The question is which of 12 crystals of space group R3m that contain oxygen has a transverse speed of sound of 2.14 km/s, to within 0.07 km/s. Candidates are calculated one after the other with SevenNet-0 in SevenNet 0.13.0. For each candidate the mean atomic mass is known in advance, as listed below.

```
candidate    mean atomic mass (u)
NaTi4BiO8                      39
Li2V3MnO8                      25
HgSnCO                         87
CaPt3PbO8                      74
YAlO3                          33
AlGaO3                         29
Zn4CdO5                        45
ScZn3InO6                      41
YAgTeO                         85
MgAl3GaCdO8                    30
BaScNbSnO6                     49
ZrHfPb2O6                      78
```

Among crystals of space group R3m that contain oxygen, a higher mean atomic mass mostly goes with a smaller value of the transverse speed of sound, according to earlier results. The search uses this relation.

First, Zn4CdO5 is examined. Its transverse speed of sound is 2.32 km/s. The result is above the target. Moving to a higher mean atomic mass leads to BaScNbSnO6, whose mean atomic mass is 49 u. The calculation gives 2.63 km/s. For BaScNbSnO6, the value moved the wrong way. The mean atomic mass alone does not determine the result. Further candidates are examined. Since the result is too high, a candidate with a higher mean atomic mass is chosen. CaPt3PbO8 has a mean atomic mass of 74 u and gives 2.09 km/s. It meets the target of 2.14 km/s within the tolerance. The search ends after three runs.